Calculations with MACE-MPA-0 in MACE are used to determine the biaxial strain in the (001) plane at which the density of CuAg4AuSn4 (Pm) comes to 8.849 g/cm³, within a tolerance of 0.009 g/cm³. The settings available for the runs are limited to -2, -1, 0, +1 and +2 %.

A first calculation at +1 % returns 8.772 g/cm³. The result up to this point is too low. It is known that stretching a crystal usually lowers its density, so the setting has to be shifted accordingly, and with 0 % the calculation gives 8.824 g/cm³. The direction was correct but the step not large enough, so we continue to -2 %, which gives 8.904 g/cm³. From the last two points, a straight line hits the target at about -0.6 %. Running at -1 %, as close as the settings allow, yields 8.870 g/cm³. Although the target of 8.849 g/cm³ lies between the results for -1 % and 0 %, which are neighbours among the available settings, neither result is within the tolerance, so no setting meets the requirement. The nearest is -1 %, giving 8.870 g/cm³. Interpolating linearly between the two suggests that the target would be reached at roughly -0.5 %.